### Selection among crystals of space group R3 by maximum zone-centre phonon frequency without LO shift

Among 10 crystals of space group R3, one with a maximum zone-centre phonon frequency without LO shift of 447 cm⁻¹ to within 10 cm⁻¹ is sought. Candidates are calculated one after another, using PET-OMat-S in UPET 0.3.1. For each candidate, the mean atomic mass is known in advance. The values are as follows.

```
candidate	mean atomic mass (u)
FeNi2SbO6	39.1
VAl2BiO6	41.0
Si7Sn	39.4
VCd2BO6	38.3
Si11Ge	31.8
Mn3SO6	29.3
InAu4Sb	170.7
Co3RuSi3Ge	54.3
Fe4Si3Ge	47.5
Al4Ni3Pt	59.9
```

Among crystals of space group R3, a higher mean atomic mass has in earlier results mostly gone with a lower maximum zone-centre phonon frequency without LO shift, and the choice is made accordingly. The search begins with Co3RuSi3Ge, which gives 402 cm⁻¹. This is below the target, so a crystal with a lower mean atomic mass is taken next: Fe4Si3Ge, with a mean atomic mass of 47.5 u. It gives 448 cm⁻¹. The result agrees with the target of 447 cm⁻¹ within the tolerance, and this crystal is therefore the one that was sought.